At what shear strain between [001] and [110] does the mean nearest-neighbour distance of BaCaNb2O6 (P4/mmm) reach 2.169 Å, within 0.001 Å? Calculations with r2SCAN in the unnamed code answer this. Only 0, +1.8, +3.6 and +5.4 % are open to calculation.

A first calculation at +5.4 % gives 2.165 Å.

The result is too low, and the first run sat at the edge of the range. So only one direction is left. Running +1.8 % gives 2.171 Å.

A straight line through the last two runs reaches the target near +3.0 %. The nearest available setting is +3.6 %, which gives 2.168 Å.

With 2.168 Å, the run at +3.6 % meets the target of 2.169 Å. In total, three runs were needed.

Here are all the runs, in the order they were done.

```
strain (%)	mean nearest-neighbour distance (Å)
5.4	2.165
1.8	2.171
3.6	2.168
```